### Searching crystals that contain oxygen for a target formation energy

The task is to find, among 13 crystals that contain oxygen, one with a formation energy of -2.248 eV/atom, to within 0.080 eV/atom. Each candidate needs its own revPBE+D3(BJ) calculation in CP2K 2026.2.

The following table shows, for each candidate, the volume per atom that earlier calculations report.

| candidate | structure | volume per atom (Å³) |
|---|---|---|
| RbAgO | P4/nmm | 25.943 |
| Zn2As2O7 | C2/m | 12.219 |
| Zn3CdO4 | Pm | 13.202 |
| Mg2GeSnO6 | R3 | 10.745 |
| Mg2As2O7 | C2/m | 12.204 |
| Mg5Cd2O7 | I4/mmm | 10.846 |
| RbNaI2O8 | R-3m | 18.136 |
| MgZn4O5 | R3m | 12.148 |
| RbKO | P4/nmm | 24.755 |
| MgSiO3 | C2/m | 10.106 |
| CsNaI2O8 | R-3m | 19.400 |
| RbNaO | P4/nmm | 22.620 |
| Cd2As2O7 | C2/m | 14.187 |

We pick candidates with a simple rule that holds for crystals that contain oxygen: a larger volume per atom usually comes with a higher formation energy.

You start with Zn2As2O7, which gives -1.051 eV/atom. Too high, so you choose MgSiO3, whose volume per atom is smaller at 10.106 Å³. The calculation gives -2.726 eV/atom. Joining the last two results by a straight line, you expect the target at a volume per atom of about 10.709 Å³. You pick Mg2GeSnO6, at 10.745 Å³, and get -2.001 eV/atom. None of the untried candidates has a volume per atom between 10.106 Å³ and 10.745 Å³, the range that the results and the search rule point to. The search therefore ends without a match after three runs. The closest value comes from Mg2GeSnO6: -2.001 eV/atom.